The question considered here is which biaxial strain in the (001) plane gives SnSiO4 (C222_1) a volume per atom of 16.280 Å³, to within 0.060 Å³. It is answered with PBEsol calculations carried out in VASP 6.6.1. The set of settings at which calculations were possible is limited to -2, -1, 0, +1 and +2 %.

A first run is made at +1 %, giving 16.534 Å³. Given that the present result is too high, and given that stretching a crystal usually gives it more volume, the appropriate next setting is 0 %. It gives 16.248 Å³.

Since this agrees with the target of 16.280 Å³ to within the tolerance, the search concludes after two runs. An interpolation between the runs places the exact value of 16.280 Å³ at approximately +0.11 %.